Aim: find the strain along [001] under uniaxial stress at which BaZr2PbO6 (P4/mmm) has a minimum direct gap of 3.485 eV (tolerance 0.010 eV). Method: PBEsol, run in Quantum ESPRESSO 7.5. Only -1.6, -0.8, 0, +0.8 and +1.6 % can be run, and nothing else is available.

The first calculation, at -1.6 %, comes out at 3.540 eV. An end setting was used first and its value is too high. Only one side is left to search, and 0 % comes next, with 3.441 eV. A straight line through the last two runs reaches the target at about -0.71 %. Nearest available setting is -0.8 %, which gives 3.491 eV. Inside the tolerance, so search finished. Total: three runs.